Calculations with CHGNet 0.3.0 in the chgnet package seek the strain along [11-20] under uniaxial stress at which the density of Ir3Ru4 (P3m1) equals 16.432 g/cm³, within 0.005 g/cm³. Calculations are available only at -1.5, -0.75, 0, +0.75 and +1.5 %.

The first run, at 0 %, gives 16.384 g/cm³. The last result was too low. In general, stretching a crystal usually lowers its density. This led to −1.5 % as the next setting, with a result of 16.433 g/cm³. The value is within the tolerance of the target, so the search stopped.